## Screening crystals that contain magnesium by volume per atom

Among 10 crystals that contain magnesium, we look for one with a volume per atom of 13.557 Å³ within 0.600 Å³. MACE-MPA-0 calculations in MACE handle one candidate after the other.

The mean atomic mass is available in advance for every candidate and appears in the table below.

```
candidate      structure  mean atomic mass (u)
KMgHBr2             Pmmm                 44.84
MgGa6Co6          P6/mmm                 61.25
Mg2ZnCdSeS3         Amm2                 50.19
MgZr2O5             Cmcm                 35.84
MgAlGaSe4            R3m                 62.41
Mg5HgTe2Se3S          Cm                 70.52
Mg4CdTe5             R3m                 84.76
LiMgAuSn           F-43m                 86.73
MgSn3         Cu3Au type                 95.11
MgAl3GaCuO8          R3m                 26.18
```

The search draws on a trend from earlier results: crystals that contain magnesium with a higher mean atomic mass mostly have a larger volume per atom.

First, we calculate Mg4CdTe5 and obtain 34.786 Å³.

The result exceeds the target. We pick MgAl3GaCuO8, with a lower mean atomic mass of 26.18 u, and obtain 10.002 Å³.

A linear estimate through the last two results gives a mean atomic mass of about 34.58 u for the target. MgZr2O5, at 35.84 u, comes closest among those left and yields 14.051 Å³.

This is the crystal the search looks for, so the search stops.